This memo records a search for the pressure at which Co4Si3Ge (R3) has a volume per atom of 10.72 Å³, within 0.03 Å³, using r2SCAN in VASP. The accessible settings are limited to 0, 4, 8 and 16 GPa.

The first run, at 0 GPa, gives 10.90 Å³.
The current value is too high. Since pressure lowers the volume per atom, the next run uses 4 GPa. It gives 10.72 Å³.
This is within tolerance of the target, and the search ends.